A value of the strain along [001] under uniaxial stress is looked for at which the density of W2MoSi5Ge (Cm) lies within 0.020 g/cm³ of 8.746 g/cm³. The calculations are done in CP2K 2026.2 with optB88-vdW. Runs are restricted to a fixed set of settings, namely -3, -1.5, 0, +1.5 and +3 %.

A value of 8.816 g/cm³ is found in the first run, which is made at 0 %.

A value that is too high has been obtained. As stretching a crystal usually lowers its density, the next run is made at +1.5 %. This run yields 8.734 g/cm³. The target is therefore met within the tolerance, and the search ends here after two runs.